## Setting the thickness of a film with (110) faces to reach a chosen electron affinity in AlP (zinc blende)

The task is to set the thickness of a film with (110) faces so that the electron affinity of AlP (zinc blende) is 4.68 eV, give or take 0.03 eV. We use PBEsol calculations in the unnamed plane-wave code. Only the following settings are possible for the runs: 5.8, 9.7, 13.6 and 17.4 Å.

We begin with a run at 13.6 Å. It gives 4.78 eV. The value is too high. With only one run, we do not know which direction helps. We try 9.7 Å next and get 4.81 eV. The last step went the wrong way. So the next run is at 17.4 Å, on the other side. It gives 4.68 eV. That is close enough to the target of 4.68 eV. The search stops here.